**Search among crystals of space group R-3m that contain boron for a target density**

Among 11 crystals of space group R-3m that contain boron, one with a density of 6.131 g/cm³ ± 0.300 g/cm³ is to be found. SevenNet-l3i5 calculations in SevenNet are made for one candidate at a time. Known values of mean atomic mass for all candidates are given in the following table.

| candidate | mean atomic mass (u) |
|---|---|
| MnB2 | 25.5 |
| Nb2BC | 52.2 |
| TiMn2B6 | 24.7 |
| TiTaB2 | 62.6 |
| NbV2B6 | 28.8 |
| TiW2B6 | 53.4 |
| WB2 | 68.5 |
| BP | 20.9 |
| TiMo2B6 | 33.8 |
| Nb2VB6 | 33.5 |
| Ta2BP | 100.9 |

The candidates were chosen with the help of a trend seen in earlier results for crystals of space group R-3m that contain boron: where the mean atomic mass is higher, the density is mostly higher as well.

A first calculation for Nb2BC yields 7.258 g/cm³.

The result is above the target. TiMo2B6, whose mean atomic mass is lower (33.8 u), is calculated next, and 6.446 g/cm³ is obtained.

Following a straight line through the last two results, a mean atomic mass of about 26.7 u should fit. MnB2, with 25.5 u, is the nearest remaining and gives 5.609 g/cm³.

The linear estimate from the last two results is a mean atomic mass of about 30.7 u. The remaining candidate nearest to that is NbV2B6, at 28.8 u, and it gave 5.657 g/cm³.

With the result below the target, Nb2VB6 is calculated next, as its mean atomic mass of 33.5 u is higher. This yields 6.209 g/cm³.

The target of 6.131 g/cm³ is met within the tolerance, so this crystal is the one that was looked for.